Setting the refractive index of BeBr2 (Ibam) through the share of Br replaced by I

At what share of Br replaced by I does the refractive index of BeBr2 (Ibam) reach 1.99, to within 0.01? This is answered with a series of PBE+D3(BJ) calculations in VASP. The permitted settings are fixed at 0, 25, 62.5, 75 and 100 %, and no other values can be requested.

A first calculation at 62.5 % returns 1.89.

The value is below the target. With only one point, the direction is not yet known, so the next run is at 0 %, giving 1.77.

The value has moved further from the target, so the search continues on the other side, at 75 %. The result is 1.92.

The change was in the right direction but too small, so we go further, to 100 %, which yields 1.99.

That is within the tolerance of the target value, and no further runs are needed.